At which biaxial strain in the (001) plane does WMo (Cmm2) attain a volume per atom of 16.174 Å³, within 0.030 Å³? The question was addressed by a series of PET-OMat-S calculations in UPET. Of all conceivable settings, runs are possible only at 0, +1, +2 and +3 %.

The first run, at 0 %, gave 15.985 Å³.

It is known that stretching a crystal usually gives it more volume. Because the current value is too low, +2 % was chosen next, and it yielded 16.353 Å³.

From a straight line through the last two points, the target is expected at approximately +1.0 %, so the nearest available setting, +1 %, was used next, giving 16.170 Å³.

This lies within the tolerance, and the search was completed.

For reference, the runs described above are tabulated below in order of execution.

```
strain (%)  volume per atom (Å³)
0                         15.985
2                         16.353
1                         16.170
```